## Matching a wanted elastic constant C12 within crystals of space group I-42m: a computational search

Using UPET with PET-OMAD-S, we calculate the elastic constant C12 of 13 crystals of space group I-42m, one at a time, until one reaches 42.43 GPa within 2.00 GPa. From earlier calculations, the candidates have the following values of mean nearest-neighbour distance.

| candidate | mean nearest-neighbour distance (Å) |
|---|---|
| SrCu2SiS4 | 2.280 |
| ZnTl2GeSe4 | 2.606 |
| GaInCu2S4 | 2.303 |
| NbCu3S4 | 2.265 |
| Ga4Bi2SbP | 2.509 |
| ZnCu2GeS4 | 2.266 |
| ZnCu2GeSe4 | 2.386 |
| Zn2InAgSe4 | 2.491 |
| TlCd2AgSe4 | 2.620 |
| Cu2HgPbTe4 | 2.633 |
| CaLi2PbO4 | 2.038 |
| Ga4SbPN2 | 2.150 |
| ZnCu2GeTe4 | 2.564 |

Since earlier results for crystals of space group I-42m mostly pair a larger mean nearest-neighbour distance with a lower elastic constant C12, we choose candidates accordingly.

The first result, for NbCu3S4, is 86.32 GPa. The value is above the target. The next candidate should have a larger mean nearest-neighbour distance. Cu2HgPbTe4 has 2.633 Å, and it gives 41.12 GPa. This crystal is the one we were looking for, and the search ends here after two runs.